Among 10 films with (11-20) faces that contain sulfur, we seek one whose ionisation energy is 5.418 eV within 0.060 eV, calculating candidates one by one with PBE in GPAW. Structural relaxation preceded these calculations and used PBEsol. Earlier calculations provide the band gap of all candidates, as summarized below.

```
candidate             crystal structure                    film  band gap (eV)
Zn2Cd2S3O(11-20)                      –   8 Å, O at the surface          1.834
CaPbS2(11-20)                      R-3m                   4.1 Å          2.676
Pb3SeS2(11-20)                    P-3m1                   8.4 Å          1.227
BaAg2S2(11-20)                    P-3m1                   8.6 Å          1.154
ZnHgSeS(11-20)                     P3m1                   6.0 Å          1.669
In2CS(11-20)                        R3m                   7.6 Å          0.604
MgHg2SeS2(11-20)                   P3m1                   4.2 Å          2.472
Zn5Si5Te2C5S3(11-20)                  –  8 Å, Te at the surface          0.646
InAgTeS(11-20)                      R3m                   4.0 Å          2.562
BaHfS3(11-20)                      P3m1                   6.7 Å          2.064
```

For films with (11-20) faces that contain sulfur, earlier results link a larger band gap with a higher ionisation energy in most cases, which indicates where to look next.

The first candidate is InAgTeS(11-20), with an ionisation energy of 5.788 eV.

The value is too high, which points to a smaller band gap. The next candidate, BaHfS3(11-20) at 2.064 eV, gives 5.410 eV.

This is the crystal that matches 5.418 eV, found after two runs.